The volume per atom of HfPtSi (Pnma) and the biaxial strain in the (001) plane needed to hit the target

The question was what biaxial strain in the (001) plane brings the volume per atom of HfPtSi (Pnma) to 15.559 Å³, give or take 0.030 Å³. I searched for the answer with PBEsol in VASP. Of all the settings, only -1, 0, +1 and +2 % are open to me for runs.

My first run, at 0 %, gave 15.748 Å³. The value so far was too high. Since stretching a crystal usually gives it more volume, I knew which side to go to, and the next run at -1 % gave 15.555 Å³. That falls within the tolerance, so I did not need further runs. It took two runs in all. Interpolating between the runs, exactly 15.559 Å³ would be reached at about -0.98 %.